For AuSn (NiAs type), the in-plane stress should be 1.5 GPa, within 0.3 GPa. Which biaxial strain in the (0001) plane gives this? r2SCAN calculations in VASP 6.6.1 are used to find out. We can run the calculation at -2, -1, +1 and +2 % only.

We begin at -2 % and get -3.2 GPa. So far the value is too low. Since more stretching needs more tensile stress, we move to -1 %. The result is -1.6 GPa. From the last two runs, a straight line puts the target at about +0.9 %. The nearest setting is +1 %. There we get 1.5 GPa. This is within the tolerance. The search ends.